The question is: what strain along [010] under uniaxial stress brings the volume per atom of Si2Ge3Sn (Imm2) to 23.546 Å³, to within 0.010 Å³? The calculations use MACE-MPA-0 in MACE. For this question, the set of allowed settings is fixed: -3, -2, -1 and 0 %.

The first setting tried is 0 %, which gives 23.845 Å³. At this point the result is too high. It is known that stretching a crystal usually gives it more volume. Applying this, the next setting is -1 %, and the run gives 23.745 Å³.

A linear estimate from the last two runs puts the target near -3.0 %. We use the closest available setting, -3 %. It gives 23.553 Å³. The result meets the target of 23.546 Å³ within the tolerance. The search stops here.